The share of As replaced by P is varied until the estimated Vickers hardness of Al2In3As5 (Imm2), calculated with SevenNet-0 in SevenNet 0.13.0, lies within 0.06 GPa of 4.52 GPa. Calculations are available only at 0, 20, 60, 80 and 100 %.

Starting at 80 %, the value is 4.40 GPa.
The result lies below the target, and one run cannot tell which way to move. Trying 100 % gives 4.55 GPa.
That is close enough to 4.52 GPa. The search needed two runs in all.
Interpolation between the runs puts exactly 4.52 GPa at about 96.0 %.